For AlBAsN (R3m), I'm looking for the biaxial strain in the (10-10) plane that gives a band gap of 0.513 eV ± 0.010 eV, using r2SCAN in VASP. The settings we could run are 0, +0.8, +1.6 and +2.4 %. Nothing in between was computed.

Run 1 at 0 % comes out at 0.588 eV. First run: an extreme setting, and the value is too high. There is nothing further out in that direction, so the search moves the other way. +0.8 % gives 0.507 eV. Good enough. The search ends here, after two runs in total. An interpolation between runs puts exactly 0.513 eV at about +0.741 %.